### Matching a target density of states near the Fermi level among crystals of space group Pmmm that contain germanium

Which of 14 crystals of space group Pmmm that contain germanium has a density of states near the Fermi level of 0.594 states/eV per atom, within 0.010 states/eV per atom? The density of states near the Fermi level is calculated with PBE in CP2K 2026.2, one candidate at a time.

Earlier calculations already give the volume per atom of each candidate:

```
candidate    volume per atom (Å³)
V2SiGe                       13.8
ZrTaGe2                      18.2
Ti3NbSi2Ge2                  15.8
ZrMoSiGe                     16.9
HfTiSiGe                     17.1
CdGeH3F3                     15.3
ZrHfSiGe                     18.7
TiNbSiGe                     16.1
Ti2SiGe                      15.5
Ti3VSi2Ge2                   15.1
Ti3NbGe4                     16.6
ZrTiSiGe                     17.4
Hf2SiGe                      18.4
HfTaSiGe                     17.3
```

Among crystals of space group Pmmm that contain germanium, a larger volume per atom has mostly gone with a lower density of states near the Fermi level in earlier results. That is used here to pick candidates. We start with Hf2SiGe. Its density of states near the Fermi level comes out at 0.442 states/eV per atom. Too low, so the next pick has a smaller volume per atom. That is HfTiSiGe, at 17.1 Å³, and it comes out at 0.542 states/eV per atom. A linear estimate from the last two results points to a volume per atom of about 16.4 Å³. The closest remaining candidate is Ti3NbGe4 (16.6 Å³), which gives 0.599 states/eV per atom. This crystal fits the target, and the search ends here.